Density of ZnCdO2 (P3m1) and the biaxial strain in the (0001) plane required for a given value

Which biaxial strain in the (0001) plane gives ZnCdO2 (P3m1) a density of 6.13 g/cm³, to a tolerance of 0.01 g/cm³? Runs with PBE in VASP 6.6.1 settle the question. Runs can be performed only at -2.25, -1.5, -0.75 and 0 %.

The search begins at 0 %, which gives 5.96 g/cm³. The last value was too low, and stretching a crystal usually lowers its density. Accordingly, -1.5 % is tried next and yields 6.07 g/cm³.

A straight line through the last two runs reaches the target at about -2.32 %. The nearest available setting, -2.25 %, gives 6.13 g/cm³. This falls within the tolerance of the target, so the search ends.